The task is to determine at which strain along [111] under uniaxial stress the maximum zone-centre phonon frequency without LO shift of TaC (rock salt) comes to 593.1 cm⁻¹ within 1.0 cm⁻¹. Each run is an N12 calculation in VASP. In this exercise the calculations can be carried out only at the settings -1.5, 0, +1.5 and +3 %, so the answer must be chosen from among these values.

Our first run is made at +3 %, and it gives 579.6 cm⁻¹. The value from the first run, made at an extreme setting, is too low. Because no setting lies further out on that side, the search must turn toward the others, and the next run, with 0 %, gives 593.3 cm⁻¹.

The result lies within the tolerance, and the search for 593.1 cm⁻¹ is complete after two runs. Interpolation between the calculated points puts the setting for exactly 593.1 cm⁻¹ at roughly +0.04 %.